# Finding a wanted minimum direct gap within crystals of space group P-3m1

The aim was to find which of 12 crystals of space group P-3m1 had a minimum direct gap of 2.041 eV, within 0.100 eV. The minimum direct gap was calculated for one candidate at a time with PBE in FLEUR MaX-R8.1. The geometries came from an earlier relaxation with PBEsol.

Each candidate's mean atomic mass was available in advance and is tabulated here.

```
candidate,mean atomic mass (u)
BaMg2As2,67.16
KAlMo2O8,32.16
Cs2NaCl3,65.86
Pb3SeS2,127.45
Y2InN3,55.78
LaIn2N3,68.43
Ag2PbS2,97.41
ScGa2InO6,39.52
Mg2ZnO3,27.00
K2AgF3,40.51
Sc2AlN3,26.49
Ce2TiO6,47.12
```

Earlier data on crystals of space group P-3m1 linked a higher mean atomic mass with a smaller minimum direct gap in most cases. This relation, limited to crystals of space group P-3m1, directed the search.

1. Candidate 1, Mg2ZnO3, gave a minimum direct gap of 3.239 eV.
2. Above target, so the search moved to a higher mean atomic mass: Y2InN3 (55.78 u) gave 1.980 eV.

With this result inside the tolerance, the crystal was identified and no further candidates were examined. The search used two runs.